Search for a target effective hole mass among crystals of four elements

Among 15 crystals of four elements, one with an effective hole mass of 2.80 mₑ within 0.07 mₑ is sought. Candidates are calculated one after another using LAK in VASP 6.6.1. The table below lists the minimum direct gap of each candidate, taken from earlier calculations.

| candidate | minimum direct gap (eV) |
|---|---|
| KScTi2O6 (Pmm2) | 3.68 |
| Al3InAs2P2 (Pm) | 2.25 |
| BaSrW2O8 (I-4) | 4.98 |
| BaCdC2O6 (R-3m) | 3.54 |
| TiSnPb2O6 (R3m) | 3.28 |
| SrPbPBr (Pmm2) | 1.30 |
| Hf2SiGeO8 (C2/m) | 2.42 |
| TaAlPb2O6 (P4/mmm) | 2.16 |
| ZrTiPb2O6 (I4mm) | 3.31 |
| YScGaN3 (Imm2) | 2.23 |
| HfSi2GeO8 (I-4m2) | 2.26 |
| HfTiPb2O6 (P4mm) | 3.50 |
| SnPbB2O6 (R-3) | 4.80 |
| NaPCO (R3m) | 3.36 |
| YAlIn2N4 (Cm) | 1.60 |

Earlier calculations on crystals of four elements indicate that minimum direct gap and effective hole mass mostly rise together: a larger minimum direct gap usually accompanies a larger effective hole mass. The candidates are chosen accordingly.

1. The search begins with SrPbPBr, whose effective hole mass comes out as 1.11 mₑ.
2. Since the result is too low, KScTi2O6 is chosen next for its larger minimum direct gap (3.68 eV). Its calculation yields 2.21 mₑ.
3. A straight line through the last two results places the target at a minimum direct gap of about 4.96 eV. Of the remaining candidates, BaSrW2O8 comes closest (4.98 eV) and gives 2.75 mₑ.

This crystal thus meets the target of 2.80 mₑ within the tolerance and ends the search after three runs.